Matching a required Young's modulus within crystals of space group P31m

Which of 9 crystals of space group P31m has a Young's modulus of 102 GPa, within 8 GPa? The Young's modulus is calculated with PBE in GPAW for one candidate at a time. The table below lists the formation energy of every candidate, taken from earlier calculations.

| candidate | formation energy (eV/atom) |
|---|---|
| Na2LiGa3Se3S3 | −0.78 |
| Si5SnC6 | −0.05 |
| Na2LiCu3Cl6 | −1.10 |
| Al6As5P | −0.50 |
| MgZn5O6 | −1.62 |
| Si5Sn | 0.10 |
| Si2GePb3C6 | 0.89 |
| NaLi2Cu3Cl6 | −1.13 |
| NaLi2Ga3Se3S3 | −0.79 |

The choice of candidates is guided by earlier results for crystals of space group P31m, in which a higher formation energy mostly coincides with a higher Young's modulus.

For Na2LiGa3Se3S3, the first candidate, the calculation gives 54 GPa. Too low a value calls for a higher formation energy, so Al6As5P (−0.50 eV/atom) follows. It gives 100 GPa. This crystal fulfils the condition, which concludes the search.